### Tuning the minimum direct gap of Ba2LaTaO6 (R-3) through the pressure

To find the pressure at which Ba2LaTaO6 (R-3) attains a minimum direct gap of 6.390 eV, within 0.004 eV, we performed a series of PBE0@PBE calculations with GPAW. Structural relaxation had been carried out separately with PBE before the properties were computed. Since runs are possible only at 0, 4, 8 and 16 GPa, the answer is restricted to these values.

An initial calculation at 0 GPa yields 6.240 eV. With the first run at the edge of the range giving too low a value, the search could continue in one direction only, and the run at 8 GPa then gave 6.388 eV. This value lies within the tolerance, so the search was complete after two runs.